The question is at which biaxial strain in the (010) plane the maximum atomic spin moment of FeCo2NiB2 (Cm) reaches 1.791 μB, within 0.010 μB. Calculations with PBEsol in Quantum ESPRESSO answer it. Runs are possible only at the following settings: -2, -1, 0, +1 and +2 %.

The first setting is 0 %. It yields 1.913 μB. This is above the target. A second point is needed to see the trend. It is taken at +1 % and gives 1.978 μB. A linear estimate from the last two runs gives about −1.9 %. The closest setting available is −2 %. The run there gives 1.793 μB. The target of 1.791 μB is met within the tolerance. The search stops here.